Among 8 crystals of space group C2, one is sought whose minimum direct gap is 1.7 eV, within 0.1 eV. Each candidate is calculated in turn, using PBEsol in VASP.

Earlier calculations give the formation energy for every candidate. They are listed below.

| candidate | formation energy (eV/atom) |
|---|---|
| Mg3Zn3Ga4N8 | -0.3718 |
| Li6HS2I | -1.0384 |
| Ge3CO8 | -1.5182 |
| Si3CO8 | -2.3726 |
| BaLaBiI8 | -1.3465 |
| LaScSi2O7 | -3.2736 |
| Ti2CO6 | -2.3924 |
| BPO4 | -2.1603 |

The choice is guided by earlier results. For crystals of space group C2, those with a higher formation energy mostly show a smaller minimum direct gap.

The search begins with BPO4, which gives 3.8 eV.

The result is too high. The next candidate is Li6HS2I, with a higher formation energy of -1.0384 eV/atom. It gives 3.6 eV.

This is too high. So the next candidate should have a higher formation energy. It is Mg3Zn3Ga4N8, with a formation energy of -0.3718 eV/atom. It gives 1.1 eV.

No crystal met the target. The search rule and the computed values together suggest a formation energy of -1.0384 eV/atom to -0.3718 eV/atom. Every untried candidate lies outside this range. In total, three runs were made. The closest result was 1.1 eV, obtained for Mg3Zn3Ga4N8.